### Strain along [0001] under uniaxial stress as a handle on the volume per atom of CoNi3 (R-3m)

The goal is to find the strain along [0001] under uniaxial stress at which the volume per atom for CoNi3 (R-3m) comes to 10.311 Å³, within 0.004 Å³. I ran PBEsol calculations in Quantum ESPRESSO at several settings. Runs are limited to -1.5, -1, -0.5 and 0 %, and no other settings are available.

Starting at 0 %, the result is 10.368 Å³.

As the value is too high and stretching a crystal usually gives it more volume, the search shifts to -1 %. That run gave 10.309 Å³.

Good enough, as it's inside the tolerance, and the search ends there.